This search goes through 12 crystals of space group I4mm to find a maximum zone-centre phonon frequency without LO shift of 274.93 cm⁻¹, within 20.00 cm⁻¹. One candidate is calculated at a time, using PET-MAD-S 1.6 in UPET. The table below gives the volume per atom of every candidate, taken from earlier calculations.

| candidate | volume per atom (Å³) |
|---|---|
| Cd5TeSe2S2 | 23.2 |
| SrPd2SbAs | 21.8 |
| GaIn2SbP2 | 22.2 |
| VSiGe | 13.3 |
| Zr2Nb3C2N3 | 11.6 |
| Zn5TeSe2S2 | 20.0 |
| Ti3W2MoSi3 | 15.0 |
| Hf2TiC2N | 11.5 |
| YSc2Ga2N5 | 11.6 |
| Rb2SnI4BrCl | 39.6 |
| TaVS5 | 31.6 |
| MgSn4Te4Se | 30.5 |

The search relies on a trend seen in earlier results for crystals of space group I4mm. Those with a larger volume per atom mostly have a lower maximum zone-centre phonon frequency without LO shift.

First comes YSc2Ga2N5, with a maximum zone-centre phonon frequency without LO shift of 677.05 cm⁻¹. Since the value is too high, TaVS5 is chosen next for its larger volume per atom, 31.6 Å³. It gives 464.54 cm⁻¹. That is too high, so the next candidate has a larger volume per atom: Rb2SnI4BrCl, with 39.6 Å³. It gives 268.54 cm⁻¹. This crystal is the one that was looked for, and the search ends after three runs.